Search among crystals of four elements for a given formation energy

The task is to find, among 10 crystals of four elements, one with a formation energy of -2.33 eV/atom within 0.09 eV/atom. Candidates are calculated one by one with PBE in GPAW. The following table lists the mean nearest-neighbour distance for every candidate, taken from earlier calculations.

| candidate | structure | mean nearest-neighbour distance (Å) |
|---|---|---|
| MnCoNiPt | Pmmm | 2.608 |
| AlGaSbAs | Pm | 2.560 |
| Ti2CdGeO6 | R3 | 1.971 |
| SiGe2SnPb8 | I4/mmm | 3.095 |
| CsRbLi4I6 | C2/m | 3.002 |
| AlIn3Sb2As2 | Cmm2 | 2.640 |
| TaWSi2Ge2 | P4mm | 2.682 |
| ScGeSbTe4 | I-4m2 | 2.954 |
| SrCaHf2O6 | P4/mmm | 2.240 |
| KLi4Ag3S4 | P-43m | 2.627 |

Among crystals of four elements, a larger mean nearest-neighbour distance has mostly gone with a higher formation energy in earlier results, and the search uses this as a guide.

1. The first candidate is SrCaHf2O6, with a formation energy of -3.23 eV/atom.
2. This is too low, so the next candidate has a larger mean nearest-neighbour distance: MnCoNiPt, at 2.608 Å. It gives -0.13 eV/atom.
3. The value is too high. With a smaller mean nearest-neighbour distance of 2.560 Å, AlGaSbAs is next and gives -0.26 eV/atom.

After three runs, no crystal has been found. The results and the guiding rule place the mean nearest-neighbour distance of the wanted crystal between 2.240 Å and 2.560 Å. None of the remaining candidates has a mean nearest-neighbour distance in this interval. The nearest value, -3.23 eV/atom, belongs to SrCaHf2O6.